**Search over share of Sr replaced by Pb for a chosen formation energy of Sr3MgNb2O9 (P-3m1)**

For Sr3MgNb2O9 (P-3m1), the share of Sr replaced by Pb is varied until the formation energy reaches -2.976 eV/atom within 0.050 eV/atom. Each run is an r2SCAN+rVV10 calculation in the unnamed code. The data set covers 0, 33.3, 66.7 and 100 % and no intermediate settings.

Starting at 100 % gives a value of -2.348 eV/atom. Starting from an end of the range produced a value that was too high, so all remaining candidates lie on one side. Next in line is 66.7 %, with a result of -2.658 eV/atom. Following a straight line through the last two points, the target should be reached near 33 %. At 33.3 %, the closest available setting, the result is -2.962 eV/atom. That result is close enough to -2.976 eV/atom, and the search stops after three runs.